In this example we search for a value of the pressure. At that value, the mean nearest-neighbour distance of YCd3 (Fm-3m) should be 3.0480 Å, give or take 0.0030 Å. We use PET-OMat-S in UPET 0.3.1 for every run. Only the following settings can be chosen for a run: 0, 1, 2, 3 and 4 GPa.

At 0 GPa, the first calculation yields 3.1154 Å.

The current value is too high. Here the physics helps, since pressure usually brings the atoms closer together. The next setting is therefore 1 GPa. It gives 3.0966 Å.

The last two runs define a straight line. That line hits the target near 3.6 GPa. We run at 4 GPa, the nearest setting, and obtain 3.0499 Å.

The result is close enough to the target of 3.0480 Å. We can stop the search now.